Here we search among 11 films that contain lead for a crystal with a band gap of 2.155 eV, give or take 0.090 eV. Each candidate is calculated separately with r2SCAN in VASP 6.6.1.

The mean nearest-neighbour distance of each candidate is already known from earlier calculations, and the table below lists it.

| candidate | crystal structure | film | mean nearest-neighbour distance (Å) |
|---|---|---|---|
| SnPb2Te2Se(11-20) | P-3m1 | 4.4 Å | 2.89 |
| MgPbSe2(11-20) | R-3m | 8.1 Å | 2.64 |
| CdPbSeS(11-20) | R3m | 6.1 Å | 2.58 |
| Ti3Pb(0001) | P6_3/mmc | 4.7 Å | 2.78 |
| Ca2PbO4(010) | Pbam | 14.6 Å | 2.21 |
| Pb4Te2SeS(010) | C2/m | 8.8 Å | 2.87 |
| PbClF(11-20) | P6_3/mmc | 4.3 Å | 2.45 |
| SnPb4S5(010) | Immm | 11.6 Å | 2.68 |
| Lu2Pd2Pb(100) | P4/mbm | 3.8 Å | 2.83 |
| Mg3SnPb2Se6(010) | C2/m | 18.5 Å | 2.74 |
| SnPbTeS(100) | Pmmn | 6.5 Å | 2.85 |

A helpful pattern comes from earlier results for films that contain lead: when the mean nearest-neighbour distance is larger, the band gap is mostly smaller. We use this to decide where to look.

A first calculation for Pb4Te2SeS(010) gives 1.378 eV. Since the result is too low, the next candidate should have a smaller mean nearest-neighbour distance. Mg3SnPb2Se6(010), at 2.74 Å, gives 0.691 eV. With Mg3SnPb2Se6(010), the value went the wrong way, so the mean nearest-neighbour distance cannot be the only thing that counts. The search goes on. To bring the value up toward the target, we pick a crystal with a smaller mean nearest-neighbour distance, namely PbClF(11-20) with 2.45 Å. It yields 4.522 eV. From a linear estimate based on the last two results, the target lies at a mean nearest-neighbour distance of about 2.63 Å. Among those left, MgPbSe2(11-20) is nearest (2.64 Å) and gives 2.136 eV. This crystal therefore meets the target of 2.155 eV within the tolerance, and the search stops after four runs.